At which biaxial strain in the (001) plane does the Fermi velocity of Al3Ni (Pmmm) reach 7.747 ×10⁵ m/s, to within 0.030 ×10⁵ m/s? Calculations with r2SCAN in VASP 6.6.1 can answer that. Not every setting is open to calculation. Runs can be carried out at -1.6, -0.8, 0, +0.8 and +1.6 % only.

A first calculation is made at 0 %. It returns 7.850 ×10⁵ m/s. With the value too high and no direction yet known, the next calculation goes to +1.6 %. It returns 7.599 ×10⁵ m/s. Drawing a straight line through the last two results points to roughly +0.66 %. The closest setting on offer, +0.8 %, yields 7.764 ×10⁵ m/s. This lands close enough to the target of 7.747 ×10⁵ m/s, and the search stops there.

All the runs mentioned so far appear in the table below, listed in the order in which they were made.

```
strain (%),mean Fermi velocity (×10⁵ m/s)
0,7.850
1.6,7.599
0.8,7.764
```